# Screening crystals of four elements for a target density

Calculations with LAMMPS 22 Jul 2025 at the Stillinger-Weber level were carried out candidate by candidate to find which of 10 crystals of four elements has a density of 4.890 g/cm³ within 0.090 g/cm³.

Each candidate's mean atomic mass, known in advance, is listed below.

| candidate | structure | mean atomic mass (u) |
|---|---|---|
| ZnCdHgTe3 | Cm | 126.86 |
| Hg6Te3SeS2 | Cm | 144.12 |
| CdHgTeSe | R3m | 129.89 |
| ZnCd3Te3S | R3m | 102.18 |
| ZnCd4HgS6 | Pm | 75.66 |
| Cd6TeSe4S | P3m1 | 95.83 |
| Zn2Cd4SeS5 | P3m1 | 68.31 |
| Zn2CdSeS2 | P3m1 | 64.38 |
| Cd7HgSe2S6 | Cm | 83.61 |
| Zn3CdSeS3 | Cm | 60.46 |

Earlier results for crystals of four elements show that those with a higher mean atomic mass mostly have a higher density. This guides the choice among the candidates.

For the first candidate, Cd7HgSe2S6, the calculation gives 5.431 g/cm³. Being too high, this led us to a candidate with a lower mean atomic mass, namely Zn2Cd4SeS5 (68.31 u), for which the calculation gives 4.848 g/cm³. This crystal is therefore the one that was looked for, and the search ends after two runs.